**Tuning the volume per atom of YCd (CsCl type) by share of Y replaced by Lu**

To find the share of Y replaced by Lu giving YCd (CsCl type) a volume per atom of 25.288 Å³ (tolerance 0.080 Å³), a series of PET-OMat-S calculations was run in UPET 0.3.1. Permitted settings for the runs: 0, 33.3, 66.7 and 100 %.

The search starts at 0 %, with a result of 26.399 Å³.

The first run used a setting at one end of the range, and its result was too high. Only settings on one side of it remain, so 66.7 % is run next. It gives 25.305 Å³.

This meets the target of 25.288 Å³ within the tolerance, and the search stops here.